### Screening of crystals that contain indium for a specified minimum direct gap

Which of the 12 crystals that contain indium has a minimum direct gap of 1.2 eV, within 0.1 eV? To answer this, candidates were calculated one after another with HSEsol in VASP. The geometries were taken from earlier relaxations performed with PBEsol.

Below, the candidates are listed together with their previously known mean atomic mass.

| candidate | structure | mean atomic mass (u) |
|---|---|---|
| In4Sb3P | P-43m | 106.94 |
| In3Sb2As | I-4m2 | 110.48 |
| In2Ag2GeS6 | Cc | 64.58 |
| GaInP2 | R3m | 61.62 |
| AlGa2InO6 | P-3m1 | 37.72 |
| InSb | zinc blende | 118.29 |
| AlInCu2O4 | C2/m | 41.61 |
| Ga3In2Sb5 | I-4m2 | 104.76 |
| InBO3 | R-3c | 34.73 |
| Sc2InN3 | I4/mmm | 41.13 |
| AlGaInAs3 | Imm2 | 72.72 |
| InB3P4 | P-43m | 33.89 |

The selection relied on a trend seen in earlier results for crystals that contain indium, in which a higher mean atomic mass usually accompanies a smaller minimum direct gap. For the first candidate, AlGa2InO6, the calculation gave 3.9 eV. The result lies above the target. The next candidate, Ga3In2Sb5, has a higher mean atomic mass (104.76 u) and gave 0.5 eV. Since the value was too low, AlGaInAs3 was calculated next, its mean atomic mass of 72.72 u being lower. The result was 1.2 eV. As the value lies within the tolerance, this is the crystal sought, found after three runs.